# Selecting, from crystals of space group R-3m, a crystal of given shear modulus

Among 12 crystals of space group R-3m, one with a shear modulus of 114.0 GPa within 4.0 GPa is sought. Candidates are calculated one after the other with PBE using the unnamed code.

Previous calculations have established the mean nearest-neighbour distance of each candidate. The table below presents these values.

\begin{tabular}{lr}
\hline
candidate & mean nearest-neighbour distance (Å) \\
\hline
HfGeN2 & 2.2888 \\
Y2ScInN4 & 2.3642 \\
Y2ScAlN4 & 2.2788 \\
Si2B13 & 1.7936 \\
Sn2SeS3 & 2.6287 \\
Y2ScGaN4 & 2.3015 \\
Cs4PBr & 3.5581 \\
InPb & 3.4726 \\
CsTe2O6 & 2.1107 \\
La4Zr3HfO14 & 2.1751 \\
As & 2.5499 \\
Al3In2N5 & 2.1308 \\
\hline
\end{tabular}

For crystals of space group R-3m, previous results suggest that the mean nearest-neighbour distance and the shear modulus tend to move in opposite directions: those with a larger mean nearest-neighbour distance mostly have a lower shear modulus. This serves as a guide in the present search. The first candidate is Y2ScInN4, with a shear modulus of 98.7 GPa. Since the result falls short of the target, the next candidate is chosen with a smaller mean nearest-neighbour distance. This is La4Zr3HfO14, with a mean nearest-neighbour distance of 2.1751 Å, and its calculation yields 84.1 GPa. With La4Zr3HfO14, the result diverged from the target in spite of the rule of thumb, which suggests that more than the mean nearest-neighbour distance is involved. Since the result falls short of the target, the next candidate is chosen with a smaller mean nearest-neighbour distance. This is Si2B13, with a mean nearest-neighbour distance of 1.7936 Å, and its calculation yields 113.7 GPa. With this result, the crystal sought has been found, the target of 114.0 GPa having been met after three runs.